A crystal with a given volume per atom among crystals of three elements

We search 11 crystals of three elements for a volume per atom of 23.17 Å³, within 0.80 Å³. Each candidate is calculated in turn with PET-MAD-S 1.6 in UPET. Known values of the mean atomic mass for all candidates:

```json
[
  {"candidate": "InBN2", "structure": "P3m1", "mean atomic mass (u)": 38.41},
  {"candidate": "Li3VO4", "structure": "Pmn2_1", "mean atomic mass (u)": 16.97},
  {"candidate": "Rb3NaH4", "structure": "C2", "mean atomic mass (u)": 35.43},
  {"candidate": "K3AuGe4", "structure": "Pmmn", "mean atomic mass (u)": 75.60},
  {"candidate": "Al3In2Sb5", "structure": "Imm2", "mean atomic mass (u)": 91.94},
  {"candidate": "ScIrSi3", "structure": "I4mm", "mean atomic mass (u)": 64.29},
  {"candidate": "Au4NF", "structure": "P-43m", "mean atomic mass (u)": 136.81},
  {"candidate": "GaAuO2", "structure": "P6_3/mmc", "mean atomic mass (u)": 74.67},
  {"candidate": "Sc2Hf2Al3", "structure": "P6/mmm", "mean atomic mass (u)": 75.41},
  {"candidate": "MgZnSe2", "structure": "P-6m2", "mean atomic mass (u)": 61.91},
  {"candidate": "HfTiC2", "structure": "P6_3mc", "mean atomic mass (u)": 62.59}
]
```

Among crystals of three elements, earlier results link a higher mean atomic mass to a larger volume per atom in most cases. We use this to choose.

First candidate: K3AuGe4. Result: 30.38 Å³.

The result exceeds the target. We move to InBN2, with a lower mean atomic mass of 38.41 u, and get 10.55 Å³.

Linear estimate: a mean atomic mass of about 62.08 u. Nearest candidate left: MgZnSe2, with 61.91 u. Result: 23.40 Å³.

This meets the target of 23.17 Å³. The search ends here.